Among 12 crystals that contain beryllium, we look for a crystal whose longitudinal speed of sound equals 5.251 km/s within 0.200 km/s. Each candidate is calculated in turn with PBE in the unnamed code. For each candidate, the volume per atom is known from earlier calculations and appears in the table below.

| candidate | volume per atom (Å³) |
|---|---|
| BeSnP2 (I-42d) | 20.12 |
| BeAl2O4 (P2_1/m) | 10.58 |
| ZrHfBe10 (P6/mmm) | 10.27 |
| ZnBe3O4 (I-42m) | 8.14 |
| ZnBe3Te2S2 (R3m) | 19.99 |
| BaBe3O4 (P-62c) | 11.01 |
| ZrBe5 (P6/mmm) | 10.39 |
| Ti8Mn4BeOs3 (Pm-3m) | 13.88 |
| TiBeCo2 (Heusler) | 10.90 |
| BeCd2Se2S (I-4m2) | 23.94 |
| MgBe3O4 (I-42m) | 8.13 |
| BeCdSn2P4 (I-4) | 22.97 |

In earlier results for crystals that contain beryllium, the longitudinal speed of sound is mostly lower where the volume per atom is larger. This guides which candidate we examine next.

A first calculation for ZrHfBe10 gives 7.682 km/s. Being above the target, this points to a crystal with a larger volume per atom, and ZnBe3Te2S2, at 19.99 Å³, yields 5.299 km/s. This crystal meets the requirement, and no further candidates need checking.